At which thickness of a film with (11-20) faces does the mean nearest-neighbour distance of FeNi (WC type) reach 2.4424 Å, within 0.0009 Å? Calculations with PBE in VASP answer this. The calculations can be done at 5, 6.3, 7.5 and 8.8 Å only.

The search begins at 8.8 Å, with a result of 2.4539 Å. The search started from an extreme setting. That run gave a value that was too high. All remaining settings therefore lie on one side. The next choice was 6.3 Å, which gave 2.4419 Å. The result lies within the tolerance. No further runs are needed.